Which biaxial strain in the (010) plane gives HfCd4SnO8 (P2/m) the minimum direct gap we want

This search looks for the biaxial strain in the (010) plane that gives HfCd4SnO8 (P2/m) a minimum direct gap of 2.74 eV, within 0.01 eV. All runs use mBJ in VASP 6.6.1. These calculations start from structures that had already been relaxed with PBE. Only a fixed set of settings is available for runs, namely -1, -0.5, 0, +0.5 and +1 %.

The first result, at +0.5 %, is 2.62 eV. That is too low, and from one run we cannot tell which way to go, so the second run is at 0 %. It gives 2.67 eV.

A straight line through the last two runs reaches the target at about -0.70 %. The nearest available setting is -0.5 %, which gives 2.71 eV. From a straight line through the last two points, the target should be at roughly -0.88 %. At -1 %, the nearest setting, we get 2.74 eV. The target of 2.74 eV is met within the tolerance, and the search ends here.